Using PBE in the unnamed plane-wave code, we search for the strain along [11-20] under uniaxial stress that brings the band gap of SiC (R3m) to 1.856 eV, accepting any result within 0.020 eV. We can run the calculation at -3, -2, -1 and 0 %, but not at settings between these values.

Our first calculation was done at -3 %. It gives 1.529 eV.

The first run already used the setting at the end of the range, and its value came out too low. Only settings on one side remain, so the next run used -1 %, which gave 1.756 eV.

Taking a straight line through the last two runs, we expect the target near -0.1 %. The run at 0 %, the nearest setting available, gives 1.858 eV.

The value is within the tolerance, and we stopped the search at this point, after three runs in total.